Among 10 crystals of three elements, the one with a minimum direct gap of 2.024 eV, within 0.090 eV, was sought by calculating one candidate after another with LDA in GPAW 26.7.0. Before these calculations, all structures were relaxed with PBE. Each candidate's mean atomic mass, available before the search, appears in the table below.

```
candidate  structure  mean atomic mass (u)
LaNbO4         P-4m2                 49.30
Al2GaN3           Cm                 27.62
GaHO2         Pmn2_1                 25.68
Cs3Sb2I9       P-3m1                127.45
Sc3GaO6           R3                 30.06
Sc3AlO6           Cm                 25.78
BaCu2O2     I4_1/amd                 59.28
Ca2SbF          R-3m                 55.23
ScNbO4          Cmmm                 33.64
YGa5N6          P3m1                 43.46
```

Since earlier results for crystals of three elements mostly pair a higher mean atomic mass with a smaller minimum direct gap, candidates were chosen with this in mind.

BaCu2O2 is taken first, and its minimum direct gap comes to 1.364 eV. To raise the value, the search moves to a lower mean atomic mass and takes YGa5N6 (43.46 u), which gives 1.597 eV. Being too low, the result leads to Sc3GaO6, a candidate with a lower mean atomic mass of 30.06 u. Its calculation gives 4.198 eV. The two most recent results, joined by a straight line, point to a mean atomic mass near 41.26 u, and ScNbO4, with 33.64 u the closest of those left, gives 2.103 eV. This crystal meets the target within the tolerance and ends the search.